A minimum direct gap of 2.170 eV, within 0.200 eV, is the target for a search among 11 crystals of space group Cmcm. Each candidate is calculated in turn with r2SCAN in VASP 6.6.1.

Values of formation energy from earlier calculations are available for all candidates. They are given below.

| candidate | formation energy (eV/atom) |
|---|---|
| SrPtS2O | -1.1823 |
| NaSbO3 | -1.7960 |
| TlCdI3 | -0.8671 |
| Na2CrO4 | -2.0229 |
| SrZnO2 | -2.3483 |
| TlCu2Br3 | -0.6620 |
| Al2O3 | -3.0790 |
| CsAuO | -0.9382 |
| CaHf2O5 | -3.7597 |
| La3NbO7 | -3.6467 |
| CsCu2Cl3 | -1.1627 |

A trend is known from earlier results for crystals of space group Cmcm: a higher formation energy mostly goes with a smaller minimum direct gap. It is applied here to guide the choice.

1. Calculation of the first candidate, CsAuO, yields 1.947 eV.
2. With the result too low, CsCu2Cl3 is calculated next, as its formation energy of -1.1627 eV/atom is lower. The value obtained is 2.311 eV.

The target of 2.170 eV is met, so this is the crystal that was looked for.